Wanted is the share of Ge replaced by C at which the lattice parameter c of Si4Ge3Sn (P3m1) comes to 11.72 Å, give or take 0.04 Å. The answer comes from calculations with PBE in the unnamed code. Runs are possible only at 0, 33.3, 66.7, 83.3 and 100 %.

The first run, at 0 %, gives 13.31 Å. At the extreme setting of the first run, the value is too high. This leaves settings on one side only. The search moves to 33.3 %. It gives 12.61 Å. Joined by a straight line, the last two runs reach the target at about 76 %. So the next run is at 83.3 %, the nearest setting available. It gives 11.81 Å. The last step went the right way, but not far enough. The next run goes further, to 100 %. It gives 11.70 Å. This is within the tolerance of the target. The search ends with four runs in total. Interpolated between the runs, the setting for exactly 11.72 Å is about 97.0 %.